This brief records a search for the biaxial strain in the (001) plane that brings the density of NiAg2Sn (Pm) to 9.308 g/cm³, to within 0.010 g/cm³, using SevenNet-0 as implemented in SevenNet 0.13.0. Only the settings 0, +1.2, +2.4 and +3.6 % are accessible to the calculations.

At +2.4 %, the initial calculation yields 9.152 g/cm³. At this stage the result is too low. It is known that stretching a crystal usually lowers its density. The search therefore moves to +1.2 %, where the value is 9.238 g/cm³.

The straight line through the previous two results meets the target at about +0.2 %. Taking the nearest available setting, 0 %, the value obtained is 9.314 g/cm³. With this result inside the tolerance, the search stops.